The goal is a minimum direct gap of 2.3 eV, within 0.1 eV, and the candidates are 10 crystals that contain phosphorus. Calculations with r2SCANh in VASP 6.6.1 are done for one candidate at a time. The crystal structures had been relaxed with PBEsol before these calculations were run. The table below lists the mean atomic mass of each candidate, which is already known.

| candidate | structure | mean atomic mass (u) |
|---|---|---|
| InP | zinc blende | 72.9 |
| GaInAsP | P3m1 | 72.6 |
| GaInP2 | P-4m2 | 61.6 |
| B3PN2 | Imm2 | 15.2 |
| GaP | wurtzite | 50.3 |
| CaZn2P2 | P-3m1 | 46.6 |
| GaInP2 | P3m1 | 61.6 |
| PbPTe3 | P2_1/c | 124.2 |
| Al4As3P | Pmm2 | 45.5 |
| Ga2InP3 | R3 | 57.9 |

Earlier results for crystals that contain phosphorus show that those with a higher mean atomic mass mostly have a smaller minimum direct gap. This guides the choice of candidates. A first calculation for GaInP2 (P-4m2) gives a minimum direct gap of 2.0 eV. That is too low. A candidate with a lower mean atomic mass is needed, so Al4As3P (45.5 u) comes next and gives 2.2 eV. This is the crystal the search was looking for.